We now ask at which biaxial strain in the (0001) plane the volume per atom of PdTe (NiAs type) reaches 22.03 Å³, to within 0.02 Å³, and we answer this with calculations using PET-MAD-S 1.6 in UPET 0.3.1. In answering this, we are restricted to the settings at which a run can be made, namely -0.75, 0, +0.75 and +1.5 %.

Starting at +1.5 %, we obtain 22.18 Å³. To correct a value that is too high, we use the fact that stretching a crystal usually gives it more volume. It points to 0 % as the next setting, for which we find 21.90 Å³. If we draw a straight line through the last two results, it meets the target at roughly +0.70 %. We therefore run at +0.75 %, the closest setting available, and obtain 22.03 Å³. The result therefore lies close enough to the target of 22.03 Å³, and we stop after three runs.